Strain along [1-100] under uniaxial stress needed to reach a target volume per atom for Zr3Al3C5 (P6_3/mmc)

Goal: find the strain along [1-100] under uniaxial stress at which Zr3Al3C5 (P6_3/mmc) has a volume per atom of 12.188 Å³ within 0.007 Å³, using PBE calculations in VASP. At settings other than -1.5, -1, -0.5 and 0 %, no runs can be done.

A first calculation at 0 % returns 12.279 Å³. The value so far is too high. Since stretching a crystal usually gives it more volume, the next run moves to -0.5 %, which gives 12.244 Å³.

A straight line through the last two runs reaches the target at about -1.30 %. The nearest available setting, -1.5 %, gives 12.174 Å³. Results at -1.5 % and -0.5 % lie on either side of the target. At -1 %, between them, the value is 12.209 Å³. Outcome: no setting qualifies. The target, 12.188 Å³, sits between the results for the adjacent settings -1.5 % and -1 %, and both miss the tolerance. Best is -1.5 %, at 12.174 Å³. A linear estimate places the target near -1.30 %.